**Search over shear strain between [1-100] and [11-20] for a chosen band gap in BP (wurtzite)**

The question is which shear strain between [1-100] and [11-20] gives BP (wurtzite) a band gap of 1.19 eV, within 0.04 eV. It is answered by calculations with HSE06, carried out in VASP. Calculations are available only at the following settings: 0, +2.25, +4.5 and +6.75 %.

Starting at 0 %, the result is 1.67 eV. With the first value too high at an end of the available range, all remaining settings lie on one side of it. Next comes +2.25 %, at which the result is 1.54 eV. A linear estimate based on the last two runs gives about +8.3 %. Taking the nearest available setting, +6.75 %, the result is 0.86 eV. A linear estimate from the last two runs puts the target at about +4.6 %. The closest setting available is +4.5 %, and it gives 1.20 eV. This value is acceptable, being within the tolerance, and the search concludes with four runs in all.